Among 9 crystals that contain sodium, one with a mean nearest-neighbour distance of 2.42 Å, within 0.04 Å, is to be found. Candidates are calculated one by one with PET-MAD-S 1.6 in UPET 0.3.1. The table below lists the candidates with their mean atomic mass, which is already known.

<table>
<tr><th>candidate</th><th>mean atomic mass (u)</th></tr>
<tr><td>NaSiPb (P6_3/mmc)</td><td>86.1</td></tr>
<tr><td>NaInTe2 (I4/mcm)</td><td>98.3</td></tr>
<tr><td>Na3Bi (P6_3/mmc)</td><td>69.5</td></tr>
<tr><td>K2NaCl3 (I4/mmm)</td><td>34.6</td></tr>
<tr><td>NaAlO2 (P4_12_12)</td><td>20.5</td></tr>
<tr><td>Na2Ag2TeSe (P4mm)</td><td>78.0</td></tr>
<tr><td>Na3Li3Br2Cl4 (C2/m)</td><td>32.6</td></tr>
<tr><td>Na2Tl2PBr (P4mm)</td><td>94.3</td></tr>
<tr><td>NaTi2BiO6 (R3)</td><td>42.4</td></tr>
</table>

Among crystals that contain sodium, a higher mean atomic mass mostly goes with a larger mean nearest-neighbour distance, according to earlier results. This helps us choose the next candidate. The first candidate is Na3Bi, and its mean nearest-neighbour distance comes out as 3.20 Å. The result is above the target. The next candidate should have a lower mean atomic mass, so we take NaAlO2 (20.5 u) and obtain 1.89 Å. The linear estimate from the last two results is a mean atomic mass of about 40.3 u. We take NaTi2BiO6, whose mean atomic mass of 42.4 u is nearest, and obtain 1.96 Å. At this point the search stops without a match. From the results so far and the rule that guided the search, the crystal we want should have a mean atomic mass between 42.4 u and 69.5 u, yet none of the untried candidates falls in that range. The closest result came from NaTi2BiO6, with 1.96 Å.